**Locating the biaxial strain in the (11-20) plane that sets the density of NbCrCN (P3m1)**

The question was at which biaxial strain in the (11-20) plane the density of NbCrCN (P3m1) comes to 7.30 g/cm³, within 0.02 g/cm³. We answered it with PBEsol calculations in VASP 6.6.1. The calculations are limited to 0, +1, +2 and +3 %.

The first run, at 0 %, gave 7.48 g/cm³.

So far the result is too high. It is known that stretching a crystal usually lowers its density. The search therefore moves to +2 %. There the value is 7.29 g/cm³. This meets the tolerance. In total, the search required two runs.